Target: a band gap of 5.72 eV, within 0.20 eV, among 11 crystals of space group Pm-3m that contain chlorine. Each candidate is calculated in turn with PBEsol in GPAW. The table lists the mean nearest-neighbour distance of the candidates, taken from earlier calculations.

| candidate | mean nearest-neighbour distance (Å) |
|---|---|
| Ca3BiCl3 | 2.97 |
| Na4Br3Cl | 2.93 |
| Li4ClF3 | 2.21 |
| Tl4BrCl3 | 3.19 |
| Li4Cl3F | 2.45 |
| Cs3AgCl4 | 3.31 |
| NaLi3Cl4 | 2.62 |
| Na4Cl3F | 2.72 |
| Ca3PCl3 | 2.81 |
| Tl4Br3Cl | 3.25 |
| Na4ClF3 | 2.49 |

Earlier results for crystals of space group Pm-3m that contain chlorine show that those with a larger mean nearest-neighbour distance mostly have a smaller band gap, which guides the choice.

The first candidate is Tl4Br3Cl, with a band gap of 1.66 eV.

Too low, so we move to a smaller mean nearest-neighbour distance: NaLi3Cl4, with 2.62 Å, gives 5.82 eV.

NaLi3Cl4 gives 5.82 eV and so meets the target, after two runs.